Which of 13 crystals of space group I-4m2 has an effective hole mass of 0.12 mₑ, within 0.01 mₑ? We calculate the effective hole mass for one candidate at a time, with LDA in CP2K.

Here is the minimum direct gap of each candidate, as known from earlier calculations.

```
candidate    minimum direct gap (eV)
Ga3As2P                        0.827
Zn4CdTe5                       1.212
Al2InSbP2                      0.924
Si2SnC3                        1.900
AlIn2N3                        0.610
AlGa2Sb3                       0.499
ScVSi2O8                       1.175
Al3As2P                        1.789
AlIn2SbP2                      0.410
MgCd4Te3Se2                    0.669
AlGa2AsP2                      1.350
Al2TlP3                        1.122
AlGa4P5                        1.414
```

We draw on earlier results for crystals of space group I-4m2. In these, a larger minimum direct gap mostly means a larger effective hole mass. That steers the choice.

1. The first candidate is Al2TlP3. Its effective hole mass comes out as 0.22 mₑ.
2. This is too high. So we pick a crystal with a smaller minimum direct gap: Al2InSbP2, with 0.924 eV. It gives 0.21 mₑ.
3. The result lies above the target. The next candidate needs a smaller minimum direct gap. We take Ga3As2P (0.827 eV) and get 0.12 mₑ.

This crystal fits the target of 0.12 mₑ. We end the search here.